Which of 10 crystals of three elements has a transverse speed of sound of 2.01 km/s, to within 0.10 km/s? We calculate the transverse speed of sound for one candidate at a time, using PBEsol in VASP. The mean nearest-neighbour distance of every candidate is already known from earlier calculations, and the values are collected in the following table.

\begin{tabular}{lrr}
\hline
candidate & structure & mean nearest-neighbour distance (Å) \\
\hline
LaTlS2 & R-3m & 2.96 \\
InAlSb2 & P-4m2 & 2.72 \\
AlBN2 & R3m & 1.64 \\
AlGaH6 & Imma & 1.73 \\
AlIn3As4 & P-43m & 2.54 \\
LiNi2P2 & I4/mmm & 2.32 \\
YInO3 & R3c & 2.15 \\
AlGa2N3 & I-4m2 & 1.92 \\
MgPb3Se4 & Pm-3m & 2.99 \\
ZnGeP2 & I-42d & 2.34 \\
\hline
\end{tabular}

For crystals of three elements, earlier results indicate that mean nearest-neighbour distance and transverse speed of sound mostly run against each other. A larger mean nearest-neighbour distance tends to mean a smaller value of transverse speed of sound, and we let this steer the search.

1. We start with AlGaH6, for which the calculation gives 4.08 km/s.
2. The value lies above the target, so the next candidate should have a larger mean nearest-neighbour distance. We take ZnGeP2, with 2.34 Å, and obtain 3.49 km/s.
3. This is too high, so we turn to a crystal with a larger mean nearest-neighbour distance: InAlSb2, whose mean nearest-neighbour distance is 2.72 Å. It gives 2.21 km/s.
4. Since the result is too high, we choose LaTlS2, whose mean nearest-neighbour distance of 2.96 Å is larger. The calculation gives 1.95 km/s.

This is the crystal we were looking for, and it took four runs to find it.